We search 12 films that contain vanadium for a surface energy of 0.60 J/m² within 0.10 J/m², running PBEsol in the unnamed plane-wave code on one candidate after another. We already know the mean nearest-neighbour distance of each candidate from earlier calculations, listed here.

| candidate | crystal structure | film | mean nearest-neighbour distance (Å) |
|---|---|---|---|
| VGaC2(11-20) | P3m1 | 8.4 Å | 1.87 |
| HfVN2(11-20) | P-6m2 | 5.3 Å | 1.99 |
| VW3(010) | Cmmm | 11.1 Å | 2.64 |
| TaVO4(010) | Cmmm | 13.3 Å | 1.95 |
| V8N(100) | P4_2/mnm | 8.6 Å | 2.18 |
| ZrVP(001) | Pnma | 11.7 Å | 2.48 |
| V2AlC(10-10) | P6_3/mmc | 5.0 Å | 2.14 |
| TaV2MoC4(010) | C2/m | 7.5 Å | 2.05 |
| VAlCo2(110) | Heusler | 4.0 Å | 2.30 |
| ScVO4(001) | I4_1/a | 10.6 Å | 1.78 |
| MgVO3(010) | Cmcm | 10.1 Å | 1.82 |
| ScVSi4(110) | F222 | 8.3 Å | 2.47 |

Within films that contain vanadium, a larger mean nearest-neighbour distance mostly means a higher surface energy, as earlier results show. This trend steers the selection.

First, MgVO3(010) yields 0.81 J/m². That is too high, so the next candidate has a smaller mean nearest-neighbour distance: ScVO4(001), at 1.78 Å. It gives 0.63 J/m². That result matches the target within the tolerance, and this crystal is the one the search looks for.